The aim is to find the strain along the line at right angles to a shortest lattice vector under uniaxial stress at which the film height of BiSb5Te9 (single layer) reaches 7.428 Å, within 0.006 Å. This is determined by a series of PBE calculations in VASP. Calculations are available only at the following settings: -2, -1, 0, +1 and +2 %.

The first run, at 0 %, gives 7.493 Å.

The value is too high. Since one run alone does not indicate the direction, a further calculation is performed at +2 %. It yields 7.430 Å. This agrees with the target of 7.428 Å within the tolerance, and the search ends after two runs.